We look for the pressure at which HfNiSi2 (Pmm2) has a lattice parameter c of 4.694 Å. A deviation of up to 0.020 Å is accepted. The calculations use PBEsol in VASP 6.6.1. Runs can be carried out at 0, 5, 10 and 20 GPa and at no other settings.

The search starts at 0 GPa. The result is 4.875 Å. The current value is too high. From physics, pressure usually shortens the lattice parameters. The search therefore moves to 5 GPa. This run gives 4.779 Å. By a linear estimate, the target lies at about 9.4 GPa. We take the nearest available setting, 10 GPa. The result is 4.698 Å. The result lies within the tolerance. The search took three runs in total.